The question is at what pressure the lattice parameter a of ZnTe (zinc blende) equals 6.03 Å, give or take 0.01 Å. Each run is a PBE calculation in Quantum ESPRESSO. Calculations can be done at 0, 1, 2 and 4 GPa and at no other setting.

A first run at 0 GPa comes out at 6.18 Å. We are too high at the moment. Since pressure usually shortens the lattice parameters, 2 GPa is the sensible next step. It comes out at 6.09 Å.

Drawing a straight line through the last two results gives roughly 3.3 GPa. The nearest setting we can use is 4 GPa, and it gives 6.03 Å. This meets the target, and we stop.